The task is to find, among 10 crystals of space group P2_13 that contain sulfur, a crystal whose maximum zone-centre phonon frequency without LO shift is 278.84 cm⁻¹ to within 10.00 cm⁻¹. Candidates are computed one by one with PBEsol in VASP. The bulk modulus of each candidate is known from earlier calculations and is listed below.

| candidate | bulk modulus (GPa) |
|---|---|
| PdAsS | 122 |
| HfSO | 154 |
| TiSO | 154 |
| NiSbS | 115 |
| CoAsS | 159 |
| PdSbS | 106 |
| NiAsS | 130 |
| ZrSO | 144 |
| SnSO | 108 |
| IrSbS | 162 |

In earlier results for crystals of space group P2_13 that contain sulfur, candidates with a higher bulk modulus have mostly had a higher maximum zone-centre phonon frequency without LO shift, which points the search in a useful direction.

Our first choice is SnSO. Its maximum zone-centre phonon frequency without LO shift is 517.43 cm⁻¹. The result lies above the target. We therefore move to PdSbS, with a lower bulk modulus of 106 GPa, and obtain 278.30 cm⁻¹. This is the crystal we were looking for, and the search ends here.